The task is to find which of 10 crystals that contain aluminium has a formation energy of -0.6584 eV/atom, within 0.0200 eV/atom. We calculate the formation energy one candidate at a time with r2SCAN in VASP. For each candidate, the mean nearest-neighbour distance is known from earlier calculations and appears in the following table.

| candidate | structure | mean nearest-neighbour distance (Å) |
|---|---|---|
| AlIn7N8 | Pm | 2.0878 |
| Al4As3P | P-43m | 2.4145 |
| LiAlGe | P4/nmm | 2.6114 |
| Al3In5N8 | P1 | 1.9713 |
| Mn2AlGaSn2 | P4mm | 2.6920 |
| Ca2TaAlO6 | P4/mmm | 2.0368 |
| Nb3Al2W3 | R32 | 2.6075 |
| Al2SbAs | P-4m2 | 2.5365 |
| Al2Ga2InAs5 | R3m | 2.4692 |
| TaAl6W | P4/mmm | 2.7020 |

Within crystals that contain aluminium, a larger mean nearest-neighbour distance mostly means a higher formation energy, as earlier results show. This trend steers the selection.

The first candidate is TaAl6W, with a formation energy of -0.2593 eV/atom.

To bring the value down, we pick a crystal with a smaller mean nearest-neighbour distance, Nb3Al2W3 at 2.6075 Å. It gives -0.1485 eV/atom.

The result for Nb3Al2W3 moves away from the target, against the rule of thumb, so mean nearest-neighbour distance is not the only factor. The search continues. To bring the value down, we pick a crystal with a smaller mean nearest-neighbour distance, Al2Ga2InAs5 at 2.4692 Å. It gives -0.4929 eV/atom.

The straight line through the two latest results hits the target near a mean nearest-neighbour distance of 2.4027 Å. Al4As3P, at 2.4145 Å, is the nearest remaining choice and returns -0.6568 eV/atom.

This crystal satisfies the target of -0.6584 eV/atom within the tolerance, and the search closes after four runs.